### A search among crystals of space group P-43m that contain nitrogen for a chosen elastic constant C11

We look among 11 crystals of space group P-43m that contain nitrogen for one with an elastic constant C11 of 287 GPa, within 10 GPa. The elastic constant C11 is calculated with PET-OMat-S in UPET, one candidate after another. We begin from the mean nearest-neighbour distance of the candidates, taken from earlier calculations and given in the table that follows.

<table>
<tr><th>candidate</th><th>mean nearest-neighbour distance (Å)</th></tr>
<tr><td>Cu4SnN4</td><td>2.045</td></tr>
<tr><td>Y3GaN4</td><td>2.141</td></tr>
<tr><td>Ni4N</td><td>1.743</td></tr>
<tr><td>Au4BrN</td><td>2.093</td></tr>
<tr><td>Al4PN3</td><td>2.005</td></tr>
<tr><td>Mg4MoN4</td><td>2.097</td></tr>
<tr><td>AlIn3N4</td><td>2.026</td></tr>
<tr><td>InB3N4</td><td>1.718</td></tr>
<tr><td>GaAl3N4</td><td>1.914</td></tr>
<tr><td>B4PN3</td><td>1.668</td></tr>
<tr><td>Mg4MnN4</td><td>2.075</td></tr>
</table>

We know from earlier results that, within crystals of space group P-43m that contain nitrogen, a larger mean nearest-neighbour distance usually comes with a lower elastic constant C11, and we let this guide the choice.

We begin with Al4PN3, whose elastic constant C11 comes out at 225 GPa.

To raise the value, the next candidate is GaAl3N4, with a smaller mean nearest-neighbour distance, namely 1.914 Å. Its result is 282 GPa.

This value lies within the tolerance of the target, so this crystal is the one we were looking for.